The target is a mean nearest-neighbour distance of 2.6553 Å, within 0.0400 Å, and the candidates are 13 crystals of two elements. Calculations with optB88-vdW in CP2K are run for one of them at a time. Each candidate's mean atomic mass is known in advance. Here they are.

| candidate | mean atomic mass (u) |
|---|---|
| YPt3 (Cu3Au type) | 168.5 |
| InMo (CsCl type) | 105.4 |
| Ir3W (P6_3/mmc) | 190.1 |
| Si3C (P2/m) | 24.1 |
| BN (Fmm2) | 12.4 |
| LaAs (rock salt) | 106.9 |
| TiMo (R-3m) | 71.9 |
| PtSi2 (fluorite) | 83.8 |
| LiCl (I4/mmm) | 21.2 |
| CdSe (zinc blende) | 95.7 |
| NbZn3 (Cu3Au type) | 72.3 |
| KH (rock salt) | 20.1 |
| AlB2 (P6/mmm) | 16.2 |

For crystals of two elements, earlier results suggest that where the mean atomic mass is higher, the mean nearest-neighbour distance is mostly larger as well. That points us toward the next candidate. The first candidate is YPt3, and its mean nearest-neighbour distance comes out as 2.9171 Å. Too high. The next candidate, LaAs, has a lower mean atomic mass of 106.9 u and gives 3.1047 Å. LaAs did not behave as the rule of thumb predicts, since its result moved away from the target. So the mean atomic mass is not everything, and we continue. We are above the target, so we move to a lower mean atomic mass and take TiMo (71.9 u). The result is 2.6732 Å. This is the crystal we were looking for, and the search ends here.